Screening strontium vacancies for a wanted defect formation energy

Out of 10 strontium vacancies, we want the one with a defect formation energy of 2.704 eV within 0.100 eV. The defect formation energy comes from PBEsol calculations in the unnamed code, done candidate by candidate. Earlier calculations give the outward shift of the neighbours for each candidate, as listed below.

| candidate | crystal structure | defect | mean outward shift of neighbours (Å) |
|---|---|---|---|
| Sr2Cd5Pt5 | Amm2 | Sr vacancy, cell of 35 atoms | −0.1 |
| Sr3Ir2O7 | Ccce | Sr vacancy (8-fold site), cell of 47 atoms | 0.1 |
| SrCu2O3 | Cmmm | Sr vacancy, cell of 35 atoms | 0.1 |
| SrZn2Sb2 | P-3m1 | Sr vacancy, cell of 29 atoms | −0.1 |
| SrCu2Sb2 | P4/nmm | Sr vacancy, cell of 29 atoms | 0.0 |
| Sr2AlMoO6 | Fm-3m | Sr vacancy, cell of 39 atoms | 0.1 |
| Sr2MgB2S6 | C2/m | Sr vacancy, cell of 32 atoms | 0.1 |
| SrNi2Ge | P6_3/mmc | Sr vacancy, cell of 31 atoms | 0.0 |
| BaSrTi2O6 | R3m | Sr vacancy, cell of 39 atoms | 0.1 |
| Sr4AlMoO8 | Cmmm | Sr vacancy (site 1 of 2), cell of 27 atoms | 0.1 |

For strontium vacancies, earlier results show a defect formation energy that is mostly higher where the outward shift of the neighbours is larger. We let this guide which candidate to try.

The first candidate is the Sr vacancy in BaSrTi2O6. Its defect formation energy comes out as 8.870 eV.

Too high. The next candidate is the Sr vacancy in Sr2Cd5Pt5, with a smaller outward shift of the neighbours of −0.1 Å, and it gives 2.689 eV.

The result lies within the tolerance, so this crystal is the one we wanted.